Finding the biaxial strain in the (001) plane that gives ScNiSb (half-Heusler) a chosen lattice thermal conductivity at 300 K

For ScNiSb (half-Heusler), we look for the biaxial strain in the (001) plane that gives a lattice thermal conductivity at 300 K of 12.40 W/(m K), accepting a deviation of 0.20 W/(m K). The runs are done with VASP at the PBEsol level. For this question, only the settings 0, +0.75, +1.5 and +2.25 % are open to us in the runs.

We start at 0 % and obtain 15.04 W/(m K). Because the opening run was made at an extreme setting and already gave a value that is too high, the search can only move in one direction. We continue with +0.75 %, which yields 13.75 W/(m K).

From a linear estimate through the two most recent runs, the target should lie at about +1.53 %. The next run is at +1.5 %, the nearest available setting, and gives 12.53 W/(m K). The target is reached within the tolerance after three runs, and the search is complete.